# Which of the crystals that contain sodium has the wanted band gap

Among 12 crystals that contain sodium, we look for one with a band gap within 0.10 eV of 1.25 eV. Calculations with LDA in SIESTA are run for one candidate at a time. All crystal structures had first been relaxed with r2SCAN, and the calculations start from these. The following table gives the known mean atomic mass for each candidate.

```
candidate           mean atomic mass (u)
NaSbS2 (C2/m)                       52.2
KNa2AsO4 (I-42m)                    28.0
NaInSe2 (I-42d)                     73.9
Na3SbO4 (P-43n)                     31.8
NaZr2BiO6 (R3)                      51.0
NaSbO3 (Pnma)                       38.5
NaHSeO4 (P2_1/c)                    23.9
KNa2InF6 (Fm-3m)                    31.4
BaNaHfBiO6 (F-43m)                  64.4
Na3BiO4 (I-42m)                     42.7
NaBiO2 (R-3m)                       66.0
Cs2NaAlF6 (Fm-3m)                   43.0
```

The choice is guided by earlier results for crystals that contain sodium, in which a higher mean atomic mass mostly comes with a smaller band gap.

1. The first candidate is NaSbO3, with a band gap of 1.40 eV.
2. The value exceeds the target, which points to a crystal with a higher mean atomic mass. Na3BiO4 has 42.7 u, and its calculation gives 1.53 eV.
3. Contrary to expectation, the result for Na3BiO4 lies further from the target. The mean atomic mass is only a rough guide, and we continue. To bring the value down, we pick a crystal whose mean atomic mass is higher: Cs2NaAlF6, at 43.0 u. The result is 6.69 eV.
4. This runs against the rule of thumb: Cs2NaAlF6 takes us further from the target. Other factors besides the mean atomic mass play a part, so the search goes on. Since the value is too high, we choose NaInSe2, whose mean atomic mass is higher, at 73.9 u. Its result is 1.33 eV.

This is the crystal we were looking for, so the search ends here.